The candidates are 13 films that contain oxygen. The goal is a minimum direct gap of 3.6 eV, within 0.1 eV. Each candidate is calculated separately with PBEsol in Quantum ESPRESSO 7.5.

The table below gives the known mean nearest-neighbour distance of each candidate. The values are taken from earlier calculations.

```
candidate         crystal structure                    film  mean nearest-neighbour distance (Å)
ZrO2(001)                  I4_1/amd                  10.7 Å                               2.0661
AlGaO3(100)                    C2/m                  17.5 Å                               1.8471
ZrTiO4(001)                    P2_1                  10.1 Å                               1.9623
Ba2YNbO6(110)                 Fm-3m                   8.9 Å                               2.1455
LiAlO2(001)                P4_12_12                   6.3 Å                               1.7399
Hf3Se2O4(001)                     –  8 Å, Se at the surface                               2.1553
TiO2(101)                  P4_2/mnm                   9.9 Å                               1.8378
Ta2ZnO6(001)               P4_2/mnm                  18.3 Å                               1.9285
SnSO(001)                     P2_13                  11.5 Å                               2.1666
CdSnO3(0001)                    R-3                  10.0 Å                               2.0846
NaVO3(001)                     C2/c                  11.1 Å                               1.8070
La2MgTiO6(11-20)                R-3                  11.1 Å                               2.0170
SrCa3O4(010)                   C2/m                   6.9 Å                               2.2328
```

Earlier results for films that contain oxygen show that those with a larger mean nearest-neighbour distance mostly have a smaller minimum direct gap. This guides the choice of candidates.

1. The search starts with CdSnO3(0001). The result is 1.7 eV.
2. The target is higher than this result. The next choice is LiAlO2(001), whose mean nearest-neighbour distance is smaller, at 1.7399 Å. It gives 3.9 eV.
3. A straight line through the last two results puts the target at a mean nearest-neighbour distance of about 1.7869 Å. Among the remaining candidates, NaVO3(001) comes nearest, at 1.8070 Å. It gives 3.0 eV.

The search ends without a match. The results so far and the search rule place the wanted mean nearest-neighbour distance between 1.7399 Å and 1.8070 Å. None of the untried candidates has a value in that range. The closest result was for LiAlO2(001), with 3.9 eV.